**Thickness of a film with (100) faces required for a given surface energy in IrRu3 (Imm2)**

The search determines the thickness of a film with (100) faces at which the surface energy of IrRu3 (Imm2) reaches 3.63 J/m² to within 0.01 J/m², using PBEsol calculations in Quantum ESPRESSO 7.5. Results are available solely for 4.1, 5.4, 6.8 and 8.1 Å.

At 6.8 Å the result is 3.82 J/m². To learn which way lowers the value, which is too high, a second run at 5.4 Å follows, with 3.81 J/m². The last step went the right way but not far enough, so 4.1 Å is next, giving 3.63 J/m². As this lies within the tolerance, no further runs are needed. The search took three runs.